The task is to find, among 12 crystals that contain selenium, one with a band gap of 1.48 eV within 0.06 eV. Each candidate is calculated in turn with PBEsol+D3(BJ) in GPAW. The crystal structures were relaxed beforehand with another method, r2SCAN+D3(BJ).

The table gives the known mean atomic mass of the candidates:

| candidate | structure | mean atomic mass (u) |
|---|---|---|
| BeSe | zinc blende | 43.99 |
| InSe | C2/m | 96.90 |
| GeSn2Se5S | Cm | 81.89 |
| InSe | R3m | 96.90 |
| Ga2In2TeSe3 | P3m1 | 91.70 |
| SiSe2 | CdI2 type | 62.01 |
| GaInTeSe2 | P3m1 | 94.02 |
| In2TeSe | P-6m2 | 109.05 |
| GeAsSe | Pnna | 75.51 |
| Ga4In2Se3S3 | Cm | 70.14 |
| GaSb3Te2SeS3 | Cm | 86.54 |
| AlSe | C2/m | 52.98 |

To choose the next candidate, use the trend seen earlier for crystals that contain selenium: those with a higher mean atomic mass mostly have a smaller band gap.

1. For InSe (R3m), the first candidate, the calculation gives 0.30 eV.
2. To bring the value up, GeAsSe is taken next, since its mean atomic mass is lower (75.51 u). The result is 1.49 eV.

That matches the target of 1.48 eV, and the search stops after two runs.